Finding the thickness of a film with (101) faces that gives FeNi (P4/mmm) a chosen net spin moment per atom

We look for the thickness of a film with (101) faces that gives FeNi (P4/mmm) a net spin moment per atom of 1.656 μB, within 0.002 μB, using PBE calculations in VASP 6.6.1. The available runs cover 4.1, 8.2, 12.4 and 16.5 Å and nothing in between.

The search opens at 12.4 Å, where the result is 1.662 μB. To see which way the value moves after a first result that is too high, we add a run at 8.2 Å and obtain 1.693 μB.

The value moved away from the target. We turn around and try 16.5 Å, which gives 1.656 μB. This result falls inside the tolerance, and the search stops here.